# Finding a given band gap among crystals of space group I4/mmm

The aim is to identify, among 8 crystals of space group I4/mmm, a crystal with a band gap of 0.93 eV within 0.10 eV, calculating the band gap of one candidate after another with r2SCANh in VASP 6.6.1. Structural relaxation was done separately, with PBEsol, prior to the calculations reported here.

The mean atomic mass of every candidate is already known and is listed below.

| candidate | mean atomic mass (u) |
|---|---|
| Sr2TiO4 | 41.01 |
| Sr2SnO4 | 51.14 |
| Ba2SrCaZr4O12 | 47.96 |
| Ba4ZrTiSn2O12 | 55.89 |
| Sr2TiBr2N2 | 58.70 |
| Sr2ZrO4 | 47.21 |
| Sr2TiI2N2 | 72.13 |
| Ba4Zr2SnPbO12 | 62.48 |

For crystals of space group I4/mmm, earlier calculations indicate that where the mean atomic mass is higher, the band gap is mostly smaller. This trend steers the search.

The calculation for Ba4ZrTiSn2O12, the first candidate, yields a band gap of 3.67 eV. As the result is too high, the search moves to a higher mean atomic mass and takes Sr2TiI2N2 (72.13 u), which comes out at 0.98 eV. The value is close enough to the target of 0.93 eV, so the search ends with this crystal.